Which biaxial strain in the (111) plane brings the mean nearest-neighbour distance of Si (diamond) to 2.3694 Å, within 0.0006 Å, can be answered with SevenNet-l3i5 calculations in SevenNet, and that is what was done here. Only -1.5, 0, +1.5 and +3 % are available as settings for the runs.

The search begins at 0 %, which gives 2.3671 Å.

The value so far is too low, and since stretching a crystal usually moves its atoms apart, the next setting to try is +3 %, which gives 2.3698 Å.

The result is within the tolerance, which ends the search after two runs.